My aim was to find the strain along [0001] under uniaxial stress for which the density of GaInS2 (P-6m2) comes to 4.328 g/cm³ with an accuracy of 0.009 g/cm³. I did this with SevenNet-l3i5+D3(BJ) in SevenNet. I could only run the calculations at -3, -1.5, 0, +1.5 and +3 %.

At 0 %, where I began, the value came out as 4.288 g/cm³. The value so far was too low. Since stretching a crystal usually lowers its density, I moved to −3 %, which gave 4.372 g/cm³. Using the last two runs for a linear estimate, I expected the target at roughly −1.4 %. At −1.5 %, the closest setting I had, the result was 4.332 g/cm³. The result is within the tolerance, which ended the search after three runs.

Here are all the runs described above, in the order in which I carried them out.

\begin{tabular}{lr}
\hline
strain (\%) & density (g/cm³) \\
\hline
0 & 4.288 \\
-3 & 4.372 \\
-1.5 & 4.332 \\
\hline
\end{tabular}